This section identifies which of 12 crystals that contain indium reaches an elastic constant C12 of 45 GPa to within 5 GPa. Each candidate is calculated in turn with PET-OMAD-S in UPET.

For each candidate, the mean nearest-neighbour distance from earlier calculations is given below.

\begin{tabular}{lr}
\hline
candidate & mean nearest-neighbour distance (Å) \\
\hline
Al2In2Sb3P (R3m) & 2.6104 \\
ScZnInC2 (P-4m2) & 2.2439 \\
AlIn2N3 (P-3m1) & 2.1999 \\
Ti3InC (Pm-3m) & 2.2735 \\
Rb2InAgBr6 (Fm-3m) & 2.9215 \\
ScInO3 (P6\_3/mmc) & 2.0796 \\
InBSbAs (R3m) & 2.2690 \\
Al2InP3 (I-4m2) & 2.4015 \\
InAu2 (I4/mmm) & 2.8101 \\
Y2ScInN4 (P4mm) & 2.2715 \\
GaInP2 (P-4m2) & 2.4172 \\
KInBr2 (P-3m1) & 3.2673 \\
\hline
\end{tabular}

Earlier results for crystals that contain indium show that those with a larger mean nearest-neighbour distance mostly have a lower elastic constant C12. This guides the choice of candidates.

We start with Rb2InAgBr6, which gives 17 GPa. This is below the target, so a crystal with a smaller mean nearest-neighbour distance is next: Al2In2Sb3P, with 2.6104 Å. It gives 34 GPa. A straight line through the two most recent results meets the target at a mean nearest-neighbour distance near 2.4091 Å. The nearest remaining candidate, Al2InP3 with 2.4015 Å, gives 36 GPa. To raise the result, we select Ti3InC, with a smaller mean nearest-neighbour distance of 2.2735 Å. Its value is 78 GPa. The results indicate that the wanted crystal should have a mean nearest-neighbour distance between 2.2735 Å and 2.4015 Å, in line with the rule used to select candidates. None of the candidates not yet computed lies in this range. The closest value obtained was 36 GPa, for Al2InP3, with 45 GPa as the target. The search comprised four runs in total.